## Search over biaxial strain in the (0001) plane for the target mean nearest-neighbour distance of Ag2BrCl (R-3m)

This entry tracks a search for the biaxial strain in the (0001) plane that brings the mean nearest-neighbour distance of Ag2BrCl (R-3m) to 2.8240 Å, within 0.0006 Å, using GFN1-xTB calculations in tblite. Bear in mind that we can only look at -3, -1.5, 0, +1.5 and +3 %, since those are the settings for which runs can be done here.

A first calculation at -1.5 % yields 2.8257 Å. The value so far is too high. Since stretching a crystal usually moves its atoms apart, the next setting to try is -3 %, which gives 2.8236 Å. This is within the tolerance of the target, so the search stops here after two runs.